Search over share of Se replaced by Te for a set mean nearest-neighbour distance in ZrHfSe2S2 (single layer)

At what share of Se replaced by Te does the mean nearest-neighbour distance of ZrHfSe2S2 (single layer) reach 2.598 Å, within 0.004 Å? Calculations with PET-MAD-S 1.6 in UPET 0.3.1 answer this. Calculations can be run at 0, 25, 50, 75 and 100 % and at no other settings.

First run: 2.652 Å at 75 %. The value is above the target. A second run at 25 % is needed to find the direction. It gives 2.615 Å. The next setting comes from a straight line through the last two runs, which gives about 2 %. The nearest available choice is 0 %. The run there gives 2.597 Å. This lies close enough to the target of 2.598 Å. The search stops after three runs.